The task is to find the share of Se replaced by S at which Cu2HgSnSe4 (I-42m) has a volume per atom of 22.9 Å³, within 0.2 Å³, using r2SCAN calculations in VASP. The search is confined to 0, 25, 50, 75 and 100 %, as these are the only settings at which runs can be made.

The first run, at 100 %, gives 21.3 Å³. A shortfall at the very edge of the range tells us where not to look. The search therefore continues on the one remaining side with 75 %, which returns 22.1 Å³.

Drawing a straight line through the last two results points to roughly 50 %. The closest setting on offer, 50 %, yields 23.0 Å³. This lands close enough to the target of 22.9 Å³, and the search stops there.